### Crystals of space group Immm with a desired longitudinal speed of sound

PET-OMat-S calculations in UPET 0.3.1, one candidate at a time, are used to find which of 11 crystals of space group Immm reaches a longitudinal speed of sound of 5.7 km/s within 0.1 km/s. The mean atomic mass, already known, is listed for each candidate:

```
candidate	mean atomic mass (u)
Lu2Se3	117.37
Hf2NbC3	80.99
Ni3Ru2Si10	43.94
Fe2WB4	48.40
Al4InN5	29.28
Mg3NiC4	22.46
Co2RuSi6	43.05
Zr4CrN5	48.69
TiVSi2	38.74
TiNbSi2	49.24
Ta2VC3	74.81
```

The choice is guided by earlier results for crystals of space group Immm: those with a higher mean atomic mass mostly have a lower longitudinal speed of sound.

First, Lu2Se3 is calculated: 3.4 km/s. Since the value lies below the target, we turn to Ta2VC3, whose mean atomic mass is lower at 74.81 u. It gives 6.7 km/s. A linear estimate places the target near a mean atomic mass of 87.71 u. The closest remaining candidate, Hf2NbC3 at 80.99 u, yields 6.6 km/s. No untried candidate has a mean atomic mass between 80.99 u and 117.37 u, the interval implied by the results so far and by the rule guiding the search. The search therefore ends without a match. The closest result is 6.6 km/s, for Hf2NbC3.